The strain along [100] under uniaxial stress is adjusted until the uniaxial stress of Ge2Sn2Se3S (Pm) lies within 0.1 GPa of -0.6 GPa. Each run uses rev-vdW-DF2 as implemented in VASP. Runs could be carried out at -2.4, -1.2, +1.2 and +2.4 % and at no other setting.

The initial setting is -1.2 %. It gives -0.3 GPa. The value obtained so far was too high. It is known that more stretching needs more tensile stress. The next run therefore used -2.4 %, on the side this points to. It gave -0.6 GPa. This value is within the tolerance. The search ends after two runs.